On the biaxial strain in the (100) plane required for a given volume per atom of YbSi (Cmcm)

At what biaxial strain in the (100) plane does the volume per atom of YbSi (Cmcm) reach 23.54 Å³, to within 0.05 Å³? This question is addressed here by calculations with r2SCAN in VASP. The set of settings at which calculations were possible is limited to 0, +1, +2 and +3 %.

A first run is made at 0 %, giving 22.89 Å³. The value obtained so far is too low. Since stretching a crystal usually gives it more volume, the next run uses +1 %, which gives 23.20 Å³. A linear estimate from the last two runs places the target near +2.1 %. The closest setting that can be used is +2 %, and there the value is 23.51 Å³. The result is therefore within the tolerance, and the search concludes.